Identification of a crystal with a given formation energy from among crystals that contain scandium

Using vdW-DF-cx in SIESTA, the formation energy is calculated for one candidate after another, in order to find which of 11 crystals that contain scandium reaches -0.4067 eV/atom within 0.1000 eV/atom. For each candidate, the already known mean atomic mass is listed below.

```
candidate  structure  mean atomic mass (u)
ScAlIn2N4       Cmmm                  44.7
ScAl2InO6         R3                  31.0
ScAlN2          R-3m                  25.0
ScGaN2          R-3m                  35.7
Sc2AlGaN4     P4/mmm                  30.3
Sc2SnTe4        R-3m                 102.7
ScInGeS         P3m1                  66.1
LuScSi2O7         C2                  35.3
ScInN2          R-3m                  46.9
LaSc2AlO6         R3                  35.2
Sc5In2N7        C2/m                  39.5
```

The choice is guided by earlier results for crystals that contain scandium: where the mean atomic mass is higher, the formation energy is mostly higher as well.

1. Starting with ScAlIn2N4, the calculated formation energy is -0.8530 eV/atom.
2. The value is too low. Taking ScInN2 next, whose mean atomic mass is 46.9 u and thus higher, gives -1.2177 eV/atom.
3. The result for ScInN2 moved away from the target, contrary to the rule of thumb. The mean atomic mass is therefore not all that determines the result. The search continues. As the value falls short of the target, the next candidate should have a higher mean atomic mass. This is ScInGeS, at 66.1 u, which gives -0.7521 eV/atom.
4. To raise the result, the search moves to a higher mean atomic mass: Sc2SnTe4, with 102.7 u, gives -0.3820 eV/atom.

This lies within the tolerance, and the crystal is accordingly the one sought.